We look for an effective electron mass of 0.13 mₑ, within 0.02 mₑ, among 11 crystals that contain tin. One crystal is calculated at a time. The method is HSE06, and the program is VASP.

Earlier calculations give the minimum direct gap for every candidate. They are listed here.

```
candidate	structure	minimum direct gap (eV)
SiSnPb2O8	Immm	1.7
Si3Sn3N8	Pm	3.1
Na2ZnSnSe3S	Cm	1.7
CaSn2O5	C2/c	3.3
Li8SnPbO8	Amm2	3.6
Cd2SiSnP4	I-4	2.0
MgSnAsP	I2_12_12_1	1.7
Na2MgSnSe3S	Cm	2.2
Li8SiSnO8	Amm2	5.3
SnO2	Fd-3m	3.7
SrSnO3	cubic perovskite	4.0
```

Earlier results for crystals that contain tin show a trend. Those with a larger minimum direct gap mostly have a larger effective electron mass. This trend guides the choice of candidates.

1. The first crystal tried is SrSnO3, with an effective electron mass of 0.23 mₑ.
2. The value exceeds the target. The search moves to a smaller minimum direct gap. CaSn2O5 has 3.3 eV and gives 0.32 mₑ.
3. The result for CaSn2O5 moved away from the target, against the rule of thumb. So the minimum direct gap is not all that counts. The search goes on. With the value above the target, Cd2SiSnP4 is chosen for its smaller minimum direct gap of 2.0 eV. Its result is 0.14 mₑ.

The result is within the tolerance of the target. This crystal is the answer, found after three runs.